# Which of the crystals of space group P-42m has the wanted bulk modulus

The task is to find, among 10 crystals of space group P-42m, a crystal with a bulk modulus of 165 GPa, give or take 5 GPa. We compute the candidates one by one with PET-OMAD-S+D3(BJ) in UPET 0.3.1. Earlier calculations give the mean nearest-neighbour distance of each candidate. They are listed below.

| candidate | mean nearest-neighbour distance (Å) |
|---|---|
| Y2GaInN4 | 2.0713 |
| Ga4SbAs2P | 2.4123 |
| ScAl2GaN4 | 1.9252 |
| GaInB2N4 | 1.7347 |
| In4SbAs2P | 2.5946 |
| AlGaB2P4 | 2.0863 |
| YScAl2N4 | 1.9821 |
| AlGa2BP4 | 2.1327 |
| YAl2GaN4 | 1.9585 |
| ScAl2InN4 | 1.9562 |

For crystals of space group P-42m, those with a larger mean nearest-neighbour distance mostly have a lower bulk modulus. We use this to choose the next candidate.

We calculate ScAl2GaN4 first and get 183 GPa.

This is too high, so we pick a crystal with a larger mean nearest-neighbour distance: YScAl2N4, at 1.9821 Å. It gives 163 GPa.

This is the crystal we wanted. We stop here.